# Screening crystals that contain ruthenium for a desired density

Calculations with RPBE in GPAW are made for one candidate after another, to find which of 13 crystals that contain ruthenium has a density of 11.1 g/cm³ within 0.2 g/cm³.

For all candidates the mean atomic mass is known in advance, as listed here.

```
candidate	structure	mean atomic mass (u)
AlCuRu	half-Heusler	63.9
TiAlAgRu	I-4m2	70.9
LaRu2P2	I4/mmm	80.6
Ru4Si3Pb	R3	87.0
NbAlRu2	Heusler	80.5
RuSi2	fluorite	52.4
ZrRu	CsCl type	96.1
NbPtRu2	Heusler	122.5
HfRu	CsCl type	139.8
RuAs2	Pnnm	83.6
Ru4Si3C	R3	62.6
Ru3Mo	Fm-3m	99.8
YRu2Si2	I4/mmm	69.4
```

The choice is guided by earlier results for crystals that contain ruthenium: in these, a higher mean atomic mass mostly accompanies a higher density. Starting with HfRu, the result is 13.3 g/cm³. Since the result is too high, NbPtRu2 is chosen next for its lower mean atomic mass of 122.5 u. The result is 13.0 g/cm³. The value lies above the target. The next candidate has a lower mean atomic mass: Ru3Mo, at 99.8 u, which gives 11.1 g/cm³. With the target at 11.1 g/cm³, this result is close enough, and the search concludes with this crystal.